The aim is to find the pressure at which the volume per atom of TaNbO5 (C2/m) reaches 13.50 Å³, to within 0.02 Å³. The volume per atom is calculated with r2SCAN in VASP 6.6.1. Calculations are available only at the following settings: 0, 2, 4 and 6 GPa.

The search begins at 4 GPa, which gives 13.61 Å³. It is known that pressure lowers the volume per atom. With the current value too high, the next run therefore uses 6 GPa and returns 13.49 Å³. This value is acceptable, being within the tolerance, and the search concludes with two runs in all.